Finding the shear strain between [1-100] and [11-20] that gives Al3GaO6 (R3) a chosen mean nearest-neighbour distance

We seek the shear strain between [1-100] and [11-20] at which Al3GaO6 (R3) has a mean nearest-neighbour distance of 1.875 Å, to within 0.001 Å, and determine it with PBE calculations in the unnamed plane-wave code. We are restricted to the settings 0, +2.25, +4.5 and +6.75 %, since these are the only ones for which calculations can be run.

A first calculation at 0 % yields 1.887 Å.

The first run used a setting at one end of the available range, and its value came out too high. Only the settings on one side of it therefore remain, and the next is +2.25 %, which gives 1.881 Å.

A straight line through the last two runs reaches the target at about +4.5 %. The nearest setting available is +4.5 %, which gives 1.875 Å.

This lies within the tolerance of the target, so the search ends after three runs.

All runs discussed so far are collected in the following table, in the order in which they were carried out.

| strain (%) | mean nearest-neighbour distance (Å) |
|---|---|
| 0 | 1.887 |
| 2.25 | 1.881 |
| 4.5 | 1.875 |